To determine the pressure that gives InBSb2 (R3m) a volume per atom of 24.5 Å³ (within 0.1 Å³), I performed calculations with PET-OMAD-S in UPET. Calculations are available only at the following settings: 0, 1.5, 3 and 4.5 GPa.

The first run, at 3 GPa, gives 23.9 Å³. The search has so far produced a value that is too low. As pressure lowers the volume per atom, the setting to try next is 1.5 GPa. Its result is 24.5 Å³. That is close enough to 24.5 Å³, and the search is complete.